**Band gap of BiSbTe3 (single layer) as a function of biaxial strain in its plane**

Target: a band gap of 0.774 eV (within 0.020 eV) for BiSbTe3 (single layer). The biaxial strain in its plane is varied and each setting is calculated with HSE06 in VASP. Structures used here come from an earlier relaxation with PBEsol. The answer is limited to the computed settings, which are 0, +1.5, +3 and +4.5 %.

A first calculation at 0 % yields 1.178 eV.

A value above the target at the end of the range leaves only one direction open. The run with +1.5 % comes next and gives 1.033 eV.

A linear estimate through the last two points gives about +4.2 %, so the next run is at +4.5 %. It yields 0.768 eV.

This satisfies the tolerance. No more settings are tried.

Below is a list of all runs, in the order in which they were made.

```
strain (%),band gap (eV)
0,1.178
1.5,1.033
4.5,0.768
```